### Finding a target electron affinity among films with (10-10) faces

Which of these 11 films with (10-10) faces has an electron affinity of 4.015 eV, within 0.050 eV? Each candidate is calculated in turn, with LDA in Quantum ESPRESSO 7.5.

Each candidate has a known mean nearest-neighbour distance from earlier work. The values are these:

| candidate | crystal structure | film | mean nearest-neighbour distance (Å) |
|---|---|---|---|
| Al4SbAs3(10-10) | – | 14 Å, Sb at the surface | 2.4494 |
| InN(10-10) | wurtzite | 12.2 Å | 2.0863 |
| ZnS(10-10) | P6_3mc | 7.5 Å | 2.1913 |
| GaAs(10-10) | – | 10 Å, As at the surface | 2.4004 |
| Ga3As2P(10-10) | – | 10 Å, P at the surface | 2.3538 |
| Ga3As2N(10-10) | – | 10 Å, N at the surface | 2.1782 |
| GaInO3(10-10) | P6_3/mmc | 5.7 Å | 1.9380 |
| Al4As3N(10-10) | – | 14 Å, N at the surface | 2.2358 |
| NbSiC2(10-10) | P6_3mc | 5.5 Å | 1.8985 |
| Al4As3P(10-10) | – | 14 Å, P at the surface | 2.3778 |
| Ga3SbAs2(10-10) | – | 10 Å, Sb at the surface | 2.4428 |

In films with (10-10) faces, the electron affinity is mostly smaller where the mean nearest-neighbour distance is larger. Earlier results show this, and we use it to choose.

The first candidate is InN(10-10). Its electron affinity comes out at 5.174 eV.

Since the result is too high, the next candidate has a larger mean nearest-neighbour distance. This is Al4SbAs3(10-10), with 2.4494 Å. Its result: 4.041 eV.

The tolerance is met, so this is the crystal we wanted.